# Finding a target mean nearest-neighbour distance among crystals that contain germanium

Using UPET with PET-MAD-S 1.6, we calculate the mean nearest-neighbour distance of 10 crystals that contain germanium one at a time, until one reaches 2.5854 Å within 0.0100 Å. The table below lists the mean atomic mass of each candidate, which is already known.

| candidate | mean atomic mass (u) |
|---|---|
| MgGeP2 (P3m1) | 39.72 |
| ZrPd3Si3Ge (Pm) | 70.92 |
| Si4Ge5C (R3m) | 48.75 |
| TiVSi2Ge2 (F222) | 50.04 |
| Si5GeN8 (Pm) | 23.22 |
| NbW3Si3Ge (Pmm2) | 100.16 |
| Be2Ge2Pb (P4/nmm) | 74.10 |
| SiGeSn2 (P-4m2) | 84.53 |
| NiPdSiGe (Pmc2_1) | 66.46 |
| Ge7Sn (Pmm2) | 78.39 |

Earlier results for crystals that contain germanium show that those with a higher mean atomic mass mostly have a larger mean nearest-neighbour distance. We use this to guide the choice of candidates.

We start the search with NiPdSiGe and obtain 2.3565 Å. That lies below the target, so we look for a higher mean atomic mass. The choice is SiGeSn2, whose mean atomic mass is 84.53 u, and the result is 2.6264 Å. The last two results give a linear estimate. The target should lie at a mean atomic mass of about 81.79 u. Among those left, Ge7Sn is closest at 78.39 u. It yields 2.4868 Å. At this point the search has found no crystal that fits. The wanted mean atomic mass should lie between 78.39 u and 84.53 u, as the results and the guiding rule indicate, and no candidate left to try lies in that range. Across three runs, the closest value was 2.6264 Å, for SiGeSn2.